Band gap of BaS (CsCl type) as a function of volume per atom

The aim here is to find the volume per atom at which BaS (CsCl type) has a band gap of 1.48 eV, give or take 0.01 eV. Each run uses PBE in the unnamed code. The available settings are limited to 26.642, 28.174, 28.343 and 29.193 Å³.

At 29.193 Å³, the first result is 1.61 eV. Run one used an extreme setting, and its value was too high. That leaves settings on one side only, and 28.343 Å³ comes next, giving 1.57 eV.

The last two runs, joined by a straight line, suggest about 26.43 Å³. At 26.642 Å³, the nearest setting on offer, the result is 1.48 eV. This result is within tolerance, and the search is done.